The question was which of these 13 crystals that contain arsenic has an elastic constant C11 of 72.4 GPa, give or take 3.0 GPa. I ran the candidates one by one with SevenNet-0 in SevenNet. Below is what earlier calculations give for the formation energy of each candidate.

```json
[
  {"candidate": "Gd2GaAu2As (P-6m2)", "formation energy (eV/atom)": -0.92},
  {"candidate": "Al2Ga3Sb2As3 (I-4m2)", "formation energy (eV/atom)": -0.29},
  {"candidate": "Ca3GeAs (Pm-3m)", "formation energy (eV/atom)": -0.58},
  {"candidate": "Li3LaAsP (P3m1)", "formation energy (eV/atom)": -1.02},
  {"candidate": "Ga4SbAsP2 (P-42m)", "formation energy (eV/atom)": -0.31},
  {"candidate": "AlGa5As5P (P3m1)", "formation energy (eV/atom)": -0.38},
  {"candidate": "Al3Ga2BiAs4 (R3m)", "formation energy (eV/atom)": -0.33},
  {"candidate": "ZnGeAs2 (I-42d)", "formation energy (eV/atom)": -0.17},
  {"candidate": "GaIn6As7 (R3m)", "formation energy (eV/atom)": -0.24},
  {"candidate": "Al4As3P (P3m1)", "formation energy (eV/atom)": -0.52},
  {"candidate": "Al4Sb3As (R3m)", "formation energy (eV/atom)": -0.24},
  {"candidate": "MgSnAs2 (R3m)", "formation energy (eV/atom)": -0.29},
  {"candidate": "Al6AsP5 (P-4m2)", "formation energy (eV/atom)": -0.62}
]
```

I chose by formation energy. In earlier results for crystals that contain arsenic, crystals with a higher formation energy mostly have a lower elastic constant C11.

The first run was for Al4Sb3As. It gave an elastic constant C11 of 79.8 GPa. Too high. Next was ZnGeAs2, with a higher formation energy of −0.17 eV/atom. The result was 74.2 GPa. This one fits, so I stopped here.